# Searching point defects in crystals that contain titanium for a chosen substitution energy

This search goes through 14 point defects in crystals that contain titanium to find one whose substitution energy is 2.27 eV, within 0.20 eV. Candidates are run one at a time with r2SCAN in VASP. Earlier calculations give the distance to the site's neighbours of each candidate, listed in the table below.

```
candidate	crystal structure	defect	mean distance to neighbours (Å)
Ti3TaSi4	Pmmm	Sc-doped, cell of 32 atoms	2.860
Ti3Cu	Cu3Au type	V-doped, cell of 32 atoms	2.753
Ti4As3	I-43d	Si-doped, cell of 28 atoms	2.623
TiNb2MoN4	P-6m2	Sb-doped, cell of 32 atoms	2.282
TiAl6W	C2/m	Ga-doped, cell of 24 atoms	2.783
TiSiC2	R3m	P-doped, cell of 28 atoms	2.290
TiTaSi2	P-6m2	Ga-doped, cell of 36 atoms	2.809
Sr2ZrTiO6	I4/m	Ca-doped, cell of 30 atoms	2.819
BaTiB2O6	R-3	Sb-doped, cell of 40 atoms	2.089
Ti3In	P6_3/mmc	Ga-doped, cell of 24 atoms	2.874
TiBe12	I4/mmm	Sc-doped, cell of 52 atoms	2.716
TiSn3S8	R-3m	P-doped, cell of 24 atoms	2.585
TiH2	fluorite	F-doped, cell of 24 atoms	2.028
TiNbAl2Ru4	P4/mmm	Ga-doped, cell of 32 atoms	2.646
```

To choose the next candidate, the workflow relies on earlier results for point defects in crystals that contain titanium: in these, a larger distance to the site's neighbours mostly comes with a lower substitution energy. For the first candidate, V-doped Ti3Cu, the calculation gives 0.09 eV. The result is below the target. We move to a crystal with a smaller distance to the site's neighbours, P-doped TiSn3S8 at 2.585 Å, and obtain 2.19 eV. This crystal therefore meets the target of 2.27 eV, and the search is complete after two runs.